Picking a crystal from films that contain indium by its surface energy

One of 12 films that contain indium is wanted with a surface energy of 1.79 J/m², within 0.07 J/m². Candidates are calculated one at a time with LDA, using Quantum ESPRESSO.

Each candidate's mean nearest-neighbour distance has been calculated before, and those values are collected below.

```
candidate        crystal structure    film  mean nearest-neighbour distance (Å)
InN(11-20)                wurtzite   5.2 Å                                2.066
InBP2(11-20)                   R3m   5.4 Å                                2.058
GaInO3(10-10)             P6_3/mmc   8.6 Å                                1.947
GaInAsN(11-20)                P3m1   5.3 Å                                2.129
InP(110)               zinc blende   6.2 Å                                2.506
GaInSbAs(11-20)               P3m1   6.4 Å                                2.534
In2O3(0001)                   R-3c   9.6 Å                                2.056
AlGaInN3(001)                 P2_1  14.6 Å                                1.901
GaIn2P3(100)                  Imm2   8.0 Å                                2.384
Sc2AlIn3N6(010)               C2/m  14.3 Å                                2.122
ScInN2(010)                   Pmmn   9.0 Å                                2.212
Sc2InN3(11-20)                P3m1   6.9 Å                                2.022
```

For films that contain indium, previous calculations show that those with a larger mean nearest-neighbour distance usually have a lower surface energy, and the search makes use of this trend.

For GaIn2P3(100), the first crystal tried, the result is 0.81 J/m². The result falls short, which calls for a crystal with a smaller mean nearest-neighbour distance. The choice falls on InN(11-20), at 2.066 Å, and the calculation gives 1.68 J/m². Joining the last two results with a straight line points to a mean nearest-neighbour distance of about 2.026 Å. Among those still untried, Sc2InN3(11-20) (2.022 Å) is nearest, and its result is 1.75 J/m². The result sits close enough to the target to settle the matter, and the search ends with this crystal after three runs.